# Among crystals of three elements, one crystal with the wanted Debye temperature

The aim is to find, among 12 crystals of three elements, one with a Debye temperature of 358 K within 20 K. Candidates are calculated one at a time with PBEsol in the unnamed plane-wave code.

The mean nearest-neighbour distance of every candidate is known from previous calculations and is tabulated as follows.

```
candidate  structure  mean nearest-neighbour distance (Å)
La2InSi         Amm2                                 2.96
Ti2PtMo      Heusler                                 2.69
NbV5C3          P31m                                 2.01
Sc2GeO5         C2/c                                 1.87
TiNbN2          Pmm2                                 2.16
Cd6TeSe5        P3m1                                 2.65
V6CoRh          Pm-3                                 2.37
WMoC          I4_1md                                 2.06
Sc2GaN3         Immm                                 2.17
Al3InSe4       Pm-3m                                 2.76
Al3CuRu2        Cmmm                                 2.53
Ta8B3C          P422                                 2.43
```

Earlier results for crystals of three elements show that those with a larger mean nearest-neighbour distance mostly have a lower Debye temperature. This guides the choice of candidates.

Starting with Cd6TeSe5, the result is 163 K.

As the value is below the target, V6CoRh is tried next, having a smaller mean nearest-neighbour distance (2.37 Å). It yields 553 K.

The last two results, joined by a straight line, point to a mean nearest-neighbour distance near 2.51 Å. The closest remaining candidate, Al3CuRu2 (2.53 Å), gives 528 K.

Status: no match. Wanted mean nearest-neighbour distance: between 2.53 Å and 2.65 Å, as inferred from the results so far and the search rule. Untried candidates in that range: none. Closest result: Al3CuRu2, 528 K.